We search for the pressure that brings the lattice parameter c of C (R-3m) to 19.61 Å within 0.07 Å, using rev-vdW-DF2 in Quantum ESPRESSO 7.5. We can run calculations only at 0, 1, 2, 3 and 4 GPa.

The first run, at 0 GPa, gives 20.43 Å. The current result is too high, and pressure usually shortens the lattice parameters. The search therefore tries 2 GPa next and obtains 19.64 Å. This is close enough to 19.61 Å to meet the tolerance, so no further runs follow.